# Selection by density from crystals that contain niobium

Candidates are taken from 13 crystals that contain niobium and calculated one by one with VASP at the PBE level, until one has a density within 0.30 g/cm³ of 3.36 g/cm³. Each candidate is listed with its known mean atomic mass.

| candidate | structure | mean atomic mass (u) |
|---|---|---|
| NbSnSe4 | F-43m | 87.92 |
| NbTeS4 | I422 | 58.12 |
| Li4NbBeP3 | P-43m | 24.73 |
| CaNb2O5 | P6/mmm | 38.24 |
| Hf2Nb | cubic Laves | 149.96 |
| CsNb2 | fluorite | 106.24 |
| NbAl2N3 | P6/mmm | 31.48 |
| Nb2B | antifluorite | 65.54 |
| NbIr3 | Cu3Au type | 167.39 |
| ZrNb2N4 | C2/m | 47.58 |
| NbSe2I | P3m1 | 94.44 |
| K2NbO3 | P-6m2 | 36.52 |
| Nb2C3 | C2/m | 44.37 |

Trend used for selection, valid for crystals that contain niobium: a higher mean atomic mass usually goes with a higher density, according to earlier results.

Candidate 1: Li4NbBeP3, result 2.30 g/cm³. Too low. Next candidate with a higher mean atomic mass: K2NbO3 (36.52 u), result 3.26 g/cm³. The crystal sought has been found, after two runs.